### Reaching a target mean nearest-neighbour distance in SiC (zinc blende) by varying the shear strain between [001] and [110]

This study searches for the shear strain between [001] and [110] that brings the mean nearest-neighbour distance of SiC (zinc blende) to 1.887 Å, to within 0.001 Å, using PBE calculations in GPAW. Only the settings 0, +1.2, +2.4 and +3.6 % were available for the runs.

A first calculation at 0 % returns 1.899 Å.

The opening run sat at one end of the available settings, and the value it produced was too high. The remaining candidates all lie on one side, so +2.4 % comes next. Its result is 1.886 Å. The value is close enough to the target, and the search ends after two runs.